# Search of crystals that contain phosphorus for a given minimum direct gap

This search looks for a crystal among 10 crystals that contain phosphorus whose minimum direct gap comes to 0.452 eV, to within 0.030 eV. Each is calculated in turn with LDA in Quantum ESPRESSO 7.5. The crystal structures used here had been relaxed with r2SCAN. Available beforehand: mean atomic mass for every candidate.

```
candidate	structure	mean atomic mass (u)
Al2GaInP4	R3m	45.30
Ga5As4P	Imm2	67.93
AlInP2	P-4m2	50.94
Al3Ga2AsP4	R3m	41.92
Ga2AsP	P3m1	61.34
AlGa4As2P3	R3m	54.86
Al3In2AsP4	R3m	50.94
Al5As4P	Imm2	46.56
Al3As2P	Imm2	43.63
CdSiP2	I-42d	50.61
```

Earlier results on crystals that contain phosphorus show a trend: where mean atomic mass is higher, minimum direct gap is mostly smaller. Candidates are chosen with this in mind.

Starting with AlGa4As2P3, the minimum direct gap comes out as 0.963 eV. Result too high. Next candidate Ga5As4P, mean atomic mass 67.93 u, higher than before. Result 0.472 eV. That matches the target of 0.452 eV, so this crystal is the answer. Search closed after two runs.